Among 13 crystals of space group R3m that contain oxygen, one with a maximum zone-centre phonon frequency without LO shift of 722 cm⁻¹ to within 30 cm⁻¹ is sought. Candidates are calculated one after another, using PBE in VASP.

Values of mean nearest-neighbour distance for the candidates, as obtained in earlier calculations, are collected below.

| candidate | mean nearest-neighbour distance (Å) |
|---|---|
| ZnCdO2 | 2.0489 |
| Cu3AgSO | 1.9746 |
| Na2ZrAlBO6 | 1.7841 |
| CsClO3 | 1.8690 |
| GaInCdO4 | 2.0674 |
| Al2O3 | 1.8830 |
| EuCO3 | 1.5509 |
| Cu3AuSO | 1.9519 |
| HfTiPb2O6 | 2.0731 |
| KBrO3 | 1.9300 |
| Ca2ZrHfO6 | 2.0959 |
| CaBi2O4 | 2.3174 |
| CaCO3 | 1.5150 |

Among crystals of space group R3m that contain oxygen, a larger mean nearest-neighbour distance has in earlier results mostly gone with a lower maximum zone-centre phonon frequency without LO shift, and the choice is made accordingly.

The search begins with Al2O3, which gives 824 cm⁻¹. The result is too high. The next candidate therefore has a larger mean nearest-neighbour distance: Cu3AuSO, at 1.9519 Å, which gives 572 cm⁻¹. A straight line through the last two results places the target at a mean nearest-neighbour distance of about 1.9109 Å. Of the remaining candidates, KBrO3 comes closest, at 1.9300 Å, and gives 759 cm⁻¹. The search concludes with no crystal identified. By the guiding rule and the values obtained in three runs, the mean nearest-neighbour distance of the wanted crystal should lie between 1.9300 Å and 1.9519 Å. Among the candidates not yet tried, none has a mean nearest-neighbour distance in that range. Of the results, KBrO3 came closest, at 759 cm⁻¹.